Question: what shear strain between [0001] and [1-100] gives SiC (R3m) a minimum direct gap of 2.675 eV, within 0.006 eV? Runs at several settings with PBEsol in VASP answer it. Only the following settings can be run: 0, +1.12, +2.25 and +3.38 %.

A first calculation at 0 % gives 2.708 eV. Next run: +2.25 %, which gives 2.635 eV. It was chosen because the first run used a setting at one end of the range and gave too high a value, so all remaining candidates lie on one side. Drawing a straight line through the last two points puts the target near +1.0 %. We run at +1.12 %, the closest setting, and get 2.674 eV. Since this lies within the tolerance, the setting is accepted and the search ends.

Below is the full list of runs, in the same order as they were made.

| strain (%) | minimum direct gap (eV) |
|---|---|
| 0 | 2.708 |
| 2.25 | 2.635 |
| 1.12 | 2.674 |